Wanted is the biaxial strain in the (0001) plane at which the mean nearest-neighbour distance of Al3In3As2N4 (P3m1) comes to 2.1250 Å, give or take 0.0010 Å. The answer comes from calculations with MACE-MPA-0 in MACE. The available settings are limited to -1.5, -0.75, 0, +0.75 and +1.5 %.

At 0 %, the first calculation gives 2.1309 Å. So far the value is too high. It is known that stretching a crystal usually moves its atoms apart. This points to -1.5 % as the next setting. The result is 2.1203 Å. Joined by a straight line, the last two runs reach the target at about -0.83 %. So the next run is at -0.75 %, the nearest setting available. It gives 2.1256 Å. This is within the tolerance. The search ends.